### Steering the volume per atom of Al2FeRu (P4/mmm) with the pressure

The goal is to find the pressure at which the volume per atom of Al2FeRu (P4/mmm) comes to 12.845 Å³, give or take 0.020 Å³. The tool for this is PBE, run in GPAW. Runs were possible at a fixed set of values, namely 0, 2, 4 and 6 GPa.

We start at 4 GPa. The result is 12.585 Å³.

A known effect guides the next step: pressure lowers the volume per atom. The value so far is too low. So the search moves to 0 GPa. That run gives 12.856 Å³.

That is within the tolerance, so the search ends here.